## Search for a given estimated Vickers hardness among crystals of three elements

Which of 13 crystals of three elements has an estimated Vickers hardness of 4.2 GPa, within a tolerance of 0.4 GPa? To answer this, the estimated Vickers hardness is computed for each candidate in turn with PET-OMAD-S in UPET.

For each candidate the bulk modulus is known from prior calculations, as set out below.

| candidate | structure | bulk modulus (GPa) |
|---|---|---|
| Si3Ge3Sn4 | Imm2 | 56.7 |
| Al2AsP | P2_1/m | 66.7 |
| Si7Ge8Sn | P-4m2 | 71.7 |
| GaAlN2 | P3m1 | 188.7 |
| B3SbAs2 | I-4m2 | 120.3 |
| In4As3N | P-43m | 66.9 |
| Si2Ge3Sn | P3m1 | 63.8 |
| Al3As2P | Cm | 72.1 |
| GaIn3N4 | Cm | 138.1 |
| Al4As3P | Pmm2 | 70.8 |
| Ga4SbAs3 | P3m1 | 58.4 |
| Ga2InP3 | Imm2 | 73.2 |
| Si9Ge2Sn | Cm | 77.8 |

Earlier results for crystals of three elements show that those with a higher bulk modulus mostly have a higher estimated Vickers hardness, and this tendency guides the choice of candidates.

For GaIn3N4, the first candidate, the estimated Vickers hardness is found to be 8.8 GPa. Since the value exceeds the target, the search turns to a crystal with a lower bulk modulus, namely Si9Ge2Sn (77.8 GPa). The result is 6.5 GPa. The value lies above the target. The next candidate is therefore Si3Ge3Sn4, with a lower bulk modulus of 56.7 GPa, and its calculation yields 4.2 GPa. The value lies within the tolerance of the target, and the crystal sought has been identified after three runs.